This search varies the biaxial strain in the (001) plane for YSc2Al2N5 (C2/m) until its density comes within 0.007 g/cm³ of 4.508 g/cm³. Each run uses PET-OMat-S in UPET 0.3.1. Runs are possible only at -1, -0.5, 0, +0.5 and +1 %.

At +1 %, the first result is 4.487 g/cm³.

Because stretching a crystal usually lowers its density, a value that is too low calls for a step toward 0 %. That run yields 4.559 g/cm³.

A straight line through the last two results puts the target at roughly +0.71 %. At +0.5 %, the nearest setting available, the value is 4.523 g/cm³.

No setting reaches 4.508 g/cm³ within the tolerance. +0.5 % and +1 % are neighbours, and their results bracket the target, but neither lies within the tolerance. The closest is +0.5 %, with 4.523 g/cm³. A straight line between the two results reaches 4.508 g/cm³ at about +0.71 %.